A crystal with a chosen band gap among crystals that contain sulfur

Target: a band gap of 0.76 eV, within 0.04 eV. The candidates are 13 crystals that contain sulfur. Their band gap is calculated one by one with PBE in CP2K.

Each candidate already has a calculated formation energy. The values are as follows.

| candidate | structure | formation energy (eV/atom) |
|---|---|---|
| AlGa2InS6 | Cm | -0.695 |
| CrAuS2 | R-3m | -0.599 |
| Sr2ZrHfS6 | P-3m1 | -1.678 |
| GaCuS2 | R3m | -0.437 |
| Zn3Sn5SeS7 | P3m1 | -0.458 |
| ScCuSO | Pmm2 | -1.654 |
| Ta3GeS4O | P-6m2 | -0.410 |
| Sn4Te2SeS | P2/m | -0.343 |
| Cd2TeS | R-3m | -0.364 |
| HfTiS4 | I4_1/amd | -1.225 |
| LiS | P6_3/mmc | -0.944 |
| CoNiSeS | P-6m2 | -0.182 |
| Na2Pt4Se3S3 | Cm | -0.603 |

Earlier results cover crystals that contain sulfur. In them, a smaller band gap usually accompanies a higher formation energy. That trend guides which candidate comes next. The opening candidate is CoNiSeS, with a result of 0.00 eV. The result is too low. Next comes LiS, with a lower formation energy of -0.944 eV/atom. Its value is 0.99 eV. Drawn straight through the last two results, the line meets the target near -0.767 eV/atom in formation energy. AlGa2InS6 comes nearest of the rest, at -0.695 eV/atom. The value is 0.92 eV. Too high. The next pick is Zn3Sn5SeS7, whose formation energy is higher, at -0.458 eV/atom. The result is 0.25 eV. A linear estimate from the last two results points to a formation energy near -0.638 eV/atom. The closest candidate left is Na2Pt4Se3S3, with -0.603 eV/atom. Its result is 0.88 eV. Linear estimate: the target lies at a formation energy of about -0.575 eV/atom. Among those left, CrAuS2 is closest, with -0.599 eV/atom. It gives 0.78 eV. It matches the target of 0.76 eV. The search stops after six runs.